Which crystal has a bulk modulus of 164.2 GPa, within 5.0 GPa? There are 12 crystals of space group C2 that contain phosphorus to choose from. We calculate the bulk modulus for one at a time, with PET-MAD-S 1.6+D3(BJ) in UPET 0.3.1. We already know the formation energy of every candidate from earlier calculations. The values are as follows.

\begin{tabular}{lr}
\hline
candidate & formation energy (eV/atom) \\
\hline
Ga2In2Sb3P & -0.231 \\
Ta3NbP4 & -1.082 \\
Al7InAs2P6 & -0.635 \\
AlGa3In2P6 & -0.485 \\
AlIn7As2P6 & -0.398 \\
Al5In3As2P6 & -0.547 \\
Nb4As3P & -0.904 \\
Ga3In2P5 & -0.443 \\
AlIn3Sb2P2 & -0.256 \\
TaNbP2 & -1.108 \\
Ga2In2SbAs2P & -0.337 \\
TaNb3P4 & -1.126 \\
\hline
\end{tabular}

Earlier results for crystals of space group C2 that contain phosphorus show that those with a higher formation energy mostly have a lower bulk modulus. We use this to choose the next candidate. Start with Ta3NbP4. Its bulk modulus is 174.2 GPa. Too high. We move to a higher formation energy and choose Nb4As3P (−0.904 eV/atom). This gives 164.5 GPa. This crystal meets the target of 164.2 GPa. We stop after two runs.